Take Sc2BeP2S (P-6m2). Which pressure gives it a density of 2.591 g/cm³, to within 0.010 g/cm³? We'll find out by running r2SCAN in GPAW 26.7.0. The choices are 0, 1.5, 3 and 6 GPa. Those are the only settings we can run.

Start with 0 GPa. It comes out at 2.505 g/cm³. Our value is too low. Because pressure raises the density, the next step is 1.5 GPa. It gives 2.558 g/cm³. Put a straight line through those two points. The target sits at roughly 2.4 GPa. We run 3 GPa, the nearest setting, and get 2.609 g/cm³. Between 1.5 GPa and 3 GPa there is nothing else to try. The target 2.591 g/cm³ lies between them, yet both results miss the tolerance. We report 3 GPa, with 2.609 g/cm³, as the closest. A straight line between the two suggests 2.5 GPa.

This table collects the runs we just went through, in order.

```
pressure (GPa)  density (g/cm³)
0                         2.505
1.5                       2.558
3                         2.609
```